For AlBN2 (P3m1), the biaxial strain in the (0001) plane is sought at which the density equals 3.36 g/cm³ within a tolerance of 0.01 g/cm³. The calculations use SevenNet-l3i5 in SevenNet. At settings other than -2.4, -1.6, -0.8 and 0 %, no runs could be done.

At 0 %, the first calculation yields 3.27 g/cm³. It is known that stretching a crystal usually lowers its density. With the current value too low, the search therefore moves to -0.8 %, where the result is 3.31 g/cm³.

Drawing a straight line through the two most recent results gives an estimate of about -1.80 %. At the nearest available setting, -1.6 %, the value is 3.36 g/cm³. The result therefore agrees with the target of 3.36 g/cm³ within the tolerance, and no further run is needed.